For Si3N4 (P6_3/m), we seek the share of Si replaced by Ge at which the band gap comes to 2.138 eV within 0.100 eV, using LDA calculations in GPAW 26.7.0. Geometries come from a separate, earlier relaxation with PBEsol. Calculations are available only at 0, 16.7, 66.7, 83.3 and 100 %, so the answer must be chosen from these settings.

The search begins at 0 % with a value of 4.140 eV. A value above the target at the extreme first setting leaves only the settings on one side. Of these, 16.7 % comes next and yields 3.979 eV. As the previous step helped but did not suffice, the setting is moved on to 66.7 %. The result is 2.908 eV.

A further step in the same direction, to 83.3 %, gives 2.538 eV, the last one having fallen short of the target. The change was in the right direction yet fell short, and 100 % is tried next, with 2.153 eV as the result. The result is within the tolerance, which ends the search after five runs.